**A hunt through films with (11-20) faces for a target electron affinity**

Here the goal is an electron affinity of 2.862 eV, to within 0.060 eV, and the candidates are 10 films with (11-20) faces. Using TPSS in VASP, we calculate them one at a time. The structures themselves were not relaxed in these calculations. That step had been done earlier with r2SCAN. Earlier calculations already give the band gap of each candidate, as listed below.

\begin{tabular}{lrrr}
\hline
candidate & crystal structure & film & band gap (eV) \\
\hline
CdPbTeS(11-20) & R3m & 8.4 Å & 1.339 \\
TiSi3C4(11-20) & P3m1 & 7.8 Å & 0.837 \\
SnPbTeSe(11-20) & R3m & 8.8 Å & 0.945 \\
Cs2O(11-20) & R-3m & 18.6 Å & 1.004 \\
AlGa2SbAs2(11-20) & P3m1 & 10.3 Å & 0.670 \\
AlBN2(11-20) & P3m1 & 5.7 Å & 2.570 \\
Zn3SeS2(11-20) & P3m1 & 7.7 Å & 2.490 \\
Al4GaSb5(11-20) & R3m & 8.7 Å & 0.800 \\
NaSnP(11-20) & P6\_3mc & 7.9 Å & 1.105 \\
GeSn2Te2Se(11-20) & P3m1 & 8.5 Å & 0.830 \\
\hline
\end{tabular}

Earlier results for films with (11-20) faces offer a useful guide: those with a larger band gap mostly have a smaller electron affinity.

1. Our first calculation, for SnPbTeSe(11-20), gives 3.575 eV.
2. The result is above the target, so we turn to a crystal with a larger band gap, namely CdPbTeS(11-20) (1.339 eV), which gives 3.557 eV.
3. The value lies above the target. A crystal with a larger band gap should help, so Zn3SeS2(11-20) (2.490 eV) is next, giving 3.460 eV.
4. That is too high, so the next pick has a larger band gap: AlBN2(11-20), at 2.570 eV. It gives 2.479 eV.

After four runs, the search comes up empty. Going by the results so far and the rule that guided the search, the crystal we want should have a band gap between 2.490 eV and 2.570 eV, yet none of the remaining candidates falls in that window. The closest result was that of AlBN2(11-20), at 2.479 eV.